For NaSbS2 (C2/m), the biaxial strain in the (001) plane is sought at which the volume per atom comes to 22.16 Å³, within 0.07 Å³. Each run is a calculation with PET-OMAD-S in UPET 0.3.1. The set of settings at which calculations were possible is limited to -1.5, 0, +1.5 and +3 %.

Calculated at +3 %, the value is 23.53 Å³. At this stage the result is too high. It is known that stretching a crystal usually gives it more volume, and the search therefore moves to 0 %. This setting gives 22.56 Å³.

A straight line through the last two results reaches the target at about −1.2 %. The nearest available setting is −1.5 %, which gives 22.13 Å³. The target is thus reached within the tolerance, and the search ends here.